The band gap of crystals that contain strontium and the search for a given value

Which of 11 crystals that contain strontium has a band gap of 3.09 eV, within 0.10 eV? To find out, I calculated the band gap of the candidates one at a time with LDA+U in SIESTA 5.4.2. For the structures themselves, I relied on an earlier relaxation with PBEsol. Below is the mean atomic mass of every candidate, which did not need to be calculated:

| candidate | structure | mean atomic mass (u) |
|---|---|---|
| BaSr2Ti3O9 | P-3m1 | 40.01 |
| Sr2TiMnO6 | P4/mmm | 37.40 |
| BaSrHf2O6 | Fm-3m | 67.79 |
| BaSr2Hf3O9 | P-3m1 | 66.14 |
| Sr2ZrTiO6 | P4mm | 41.03 |
| Sr2ZrTiO6 | I4/m | 41.03 |
| SrTi2B2O7 | R32 | 26.41 |
| BaSrTi2O6 | Fm-3m | 41.67 |
| BaSrZrTiO6 | Pmm2 | 46.00 |
| BaSr2Zr3O9 | P-3m1 | 48.68 |
| Sr2HfTiO6 | I4/m | 49.76 |

Earlier results for crystals that contain strontium show that those with a higher mean atomic mass mostly have a larger band gap. I used this to guide the choice of candidates.

The search began with Sr2ZrTiO6 (P4mm), which gave 2.80 eV.

As the value was too low, I moved to BaSrZrTiO6, whose mean atomic mass of 46.00 u is higher. It gave 2.68 eV.

The result for BaSrZrTiO6 moved away from the target, against the rule of thumb, so the mean atomic mass is evidently not all that counts. I continued the search nonetheless. As the value was too low, I moved to BaSr2Zr3O9, whose mean atomic mass of 48.68 u is higher. It gave 3.12 eV.

That result identifies the crystal I was looking for, and no further candidates were examined.